# Finding the share of Se replaced by S that gives ZrHfSe4 (single layer) a desired band gap

For ZrHfSe4 (single layer), the share of Se replaced by S is sought at which its band gap comes to 0.54 eV, within 0.02 eV, by means of PBE calculations performed with GPAW with local orbitals. The crystal structures used in these calculations had previously been relaxed with PBEsol. Calculations are available only at 0, 37.5, 62.5, 75 and 100 %, so the answer can be given only in terms of these settings.

The search begins at 100 %, where the calculation yields 0.99 eV. With the first run at one end of the range producing a value that was too high, only settings lying on one side were left to examine. Of these, 62.5 % came next, and the result was 0.58 eV.

The direction was right but the step was too small, so the search moves on to 37.5 %, where the result is 0.47 eV. The search ends without a setting that meets the tolerance. The target of 0.54 eV lies between the results at the neighbouring settings 37.5 % and 62.5 %, yet neither comes close enough, the nearer being 62.5 % with 0.58 eV. A straight line between the two results would reach the target at about 53 %.